### Locating a desired density of states near the Fermi level among crystals that contain aluminium

To find a crystal among 11 crystals that contain aluminium with a density of states near the Fermi level of 0.340 states/eV per atom to within 0.010 states/eV per atom, sequential rMS-RPBEl calculations were carried out in VASP.

The following table lists the candidates together with their mean nearest-neighbour distance, taken from earlier calculations.

```
candidate    structure  mean nearest-neighbour distance (Å)
TiAlCu2         P4/mmm                               2.5809
TiAlPt2         P4/mmm                               2.6760
Zr3Al3Cu2Pd      P-62m                               2.6220
TiAlAg2         P4/mmm                               2.7636
Al4Ni3Ag        P4/mmm                               2.5124
Zr3Al3Cu2Pt      P-62m                               2.6205
Al4Ni3Ru        P4/mmm                               2.5105
Al2Cu           I4/mcm                               2.5272
Zr3Al3Cu2Rh      P-62m                               2.6126
Zr3Al3NiCu2      P-62m                               2.5779
Al3Pt2           P-3m1                               2.5288
```

Earlier results for crystals that contain aluminium showed that those with a larger mean nearest-neighbour distance mostly had a higher density of states near the Fermi level. This trend guided the choice of candidates.

The search started with TiAlAg2 and obtained 0.543 states/eV per atom. Since the value exceeded the target, the next candidate was chosen with a smaller mean nearest-neighbour distance. The calculation for TiAlPt2 (2.6760 Å) yielded 0.630 states/eV per atom. The calculation for TiAlPt2 departed from the rule of thumb and moved the result away from the target, showing that more than the mean nearest-neighbour distance mattered. We continued the search. To lower the result, we selected Al2Cu, whose mean nearest-neighbour distance of 2.5272 Å was smaller, and obtained 0.344 states/eV per atom. After three runs, Al2Cu was found to meet the target, with 0.344 states/eV per atom.